Locating the thickness of a film with (101) faces that gives Ti2Pd (I4/mmm) a chosen density of states near the Fermi level

Target: a density of states near the Fermi level of 0.93 states/eV per atom for Ti2Pd (I4/mmm), within 0.02 states/eV per atom. The setting varied is thickness of a film with (101) faces, and each run uses PBEsol in the unnamed code. The choice of setting is confined to 5.9, 8.8, 11.8 and 14.7 Å.

A first run at 5.9 Å yields 1.34 states/eV per atom. Too high at the first, end-of-range setting. That leaves settings on one side only. The next, 11.8 Å, gives 0.99 states/eV per atom. The last step helped but did not reach the target. The next run, at 14.7 Å, gives 0.92 states/eV per atom. This is within the tolerance, so the search ends.